# Finding the biaxial strain in the (0001) plane at which V2CO (R-3m) reaches a given volume per atom

For V2CO (R-3m), the biaxial strain in the (0001) plane was sought at which the volume per atom equalled 9.060 Å³ to within 0.020 Å³. The runs used PBEsol in GPAW 26.7.0. Only the settings -1, 0, +1 and +2 % were available for the runs.

Starting at +2 %, the calculated value was 9.289 Å³. Because stretching a crystal usually gives it more volume, a result that was too high indicated which side to search next. The workflow ran +1 % and obtained 9.179 Å³. A linear estimate from the last two runs put the target at about -0.1 %, so the next run was made at the nearest available setting, 0 %. It gave 9.070 Å³. This was within the tolerance of the target, and the search ended after three runs.